Search over the biaxial strain in the (001) plane for a desired density of ZrNbN2 (P4/mmm)

We want to find the biaxial strain in the (001) plane at which ZrNbN2 (P4/mmm) has a density of 7.43 g/cm³, allowing a tolerance of 0.02 g/cm³. The calculations use MACE-MPA-0 in MACE. Only the settings 0, +1.2, +2.4 and +3.6 % were available for the runs.

The initial setting is +2.4 %, and it gives 7.32 g/cm³. Because stretching a crystal usually lowers its density, a result that is too low tells us which side of the range to try next. We therefore choose +1.2 % and obtain 7.44 g/cm³. After two runs, the setting +1.2 % gives 7.44 g/cm³ and satisfies the target. If the runs are interpolated, 7.43 g/cm³ itself corresponds to roughly +1.30 %.